Search among 10 crystals that contain niobium for a maximum zone-centre phonon frequency without LO shift of 393.04 cm⁻¹, tolerance 20.00 cm⁻¹. Method: r2SCAN+D3(BJ) in the unnamed code, one candidate per run.

Earlier calculations give the volume per atom of each candidate:

```
candidate  structure  volume per atom (Å³)
KNbO3            R3m                  12.9
ZrNb3S8        P-3m1                  20.0
LiNbO3           R-3                  10.9
NbBr3O          C2/m                  24.7
NbSe2            R3m                  22.0
KNbO3            R-3                  15.0
ScNbO4          P2/c                  11.5
Nb3SeS5           R3                  19.7
NaNbO3           R-3                  12.6
KNbO3           P4mm                  12.8
```

In earlier results for crystals that contain niobium, volume per atom and maximum zone-centre phonon frequency without LO shift mostly move in opposite directions. A larger volume per atom points to a lower maximum zone-centre phonon frequency without LO shift. The next candidate is picked on that basis. Run 1 is LiNbO3. The maximum zone-centre phonon frequency without LO shift comes out at 793.01 cm⁻¹. Too high, so we look for a larger volume per atom. ZrNb3S8 has 20.0 Å³. It gives 388.09 cm⁻¹. That matches the target of 393.04 cm⁻¹. This is the crystal sought.